**Crystals that contain sulfur: search by density of states near the Fermi level**

We search 9 crystals that contain sulfur for one with a density of states near the Fermi level of 0.85 states/eV per atom, within 0.02 states/eV per atom, and calculate each candidate in turn with OFR2 in VASP.

The table lists the mean atomic mass of each candidate, which is already known.

```
candidate  structure  mean atomic mass (u)
NbS        NiAs type                 62.48
RuS2          rutile                 55.06
Lu3Sb2S        P-3m1                133.41
TiS        NiAs type                 39.96
Cu3AsS4        P-43m                 49.23
HfS        NiAs type                105.28
VS2           rutile                 38.35
HgS        rock salt                116.33
Sc3Sb2S        P-3m1                 68.41
```

Earlier results for crystals that contain sulfur show that those with a higher mean atomic mass mostly have a lower density of states near the Fermi level. We use this to guide the choice.

1. We start with Sc3Sb2S, which gives 0.34 states/eV per atom.
2. The value falls short, and TiS (mean atomic mass 39.96 u, which is lower) comes next, giving 0.59 states/eV per atom.
3. This is too low, so we move to a crystal with a lower mean atomic mass: VS2, with 38.35 u. It gives 0.84 states/eV per atom.

That makes this crystal the one we want, and we stop here.